Locating a target longitudinal speed of sound within crystals that contain arsenic

The search concerns which of 15 crystals that contain arsenic has a longitudinal speed of sound of 3.738 km/s to within 0.100 km/s. Candidates are evaluated one by one using SevenNet-0 in SevenNet.

The candidates are listed below together with their known mean atomic masses.

```json
[
  {"candidate": "Al5As4P (I-4)", "mean atomic mass (u)": 46.6},
  {"candidate": "Al2In2SbAs3 (R3m)", "mean atomic mass (u)": 78.8},
  {"candidate": "ZnAgAsO4 (I-4)", "mean atomic mass (u)": 44.6},
  {"candidate": "In6SbAs4P (Cm)", "mean atomic mass (u)": 95.1},
  {"candidate": "Li2Pd4BiAsO8 (P4mm)", "mean atomic mass (u)": 53.2},
  {"candidate": "AlInAsP (P3m1)", "mean atomic mass (u)": 61.9},
  {"candidate": "Al4SbAsP2 (P-42m)", "mean atomic mass (u)": 45.8},
  {"candidate": "Mg2Ge2AsP3 (C2)", "mean atomic mass (u)": 45.2},
  {"candidate": "In2BAs3 (P3m1)", "mean atomic mass (u)": 77.5},
  {"candidate": "In4BiAs3 (P-43m)", "mean atomic mass (u)": 111.6},
  {"candidate": "GaIn4Sb3As2 (Cm)", "mean atomic mass (u)": 104.4},
  {"candidate": "MnCoAs2P2 (P2/m)", "mean atomic mass (u)": 54.3},
  {"candidate": "Al3Ga2As5 (R3m)", "mean atomic mass (u)": 59.5},
  {"candidate": "Al4As3P (Pm-3m)", "mean atomic mass (u)": 45.5},
  {"candidate": "Al5GaAs2N4 (P31m)", "mean atomic mass (u)": 34.2}
]
```

Among crystals that contain arsenic, a lower longitudinal speed of sound has mostly been found together with a higher mean atomic mass in earlier work. The selection is guided accordingly. MnCoAs2P2 is calculated first and gives 6.028 km/s. The result lies above the target, and the next candidate is therefore GaIn4Sb3As2, whose mean atomic mass is higher at 104.4 u. A value of 3.291 km/s is obtained. From a straight line through the two most recent results, a mean atomic mass of about 96.2 u is expected to meet the target. In6SbAs4P (95.1 u) comes closest among those left and gives 3.423 km/s. The target is estimated at a mean atomic mass of about 72.9 u by a straight line through the last two points, and In2BAs3, with 77.5 u, is the closest remaining choice. It gives 3.776 km/s. With this value, the target of 3.738 km/s is reached, and this crystal was taken as the answer after four runs.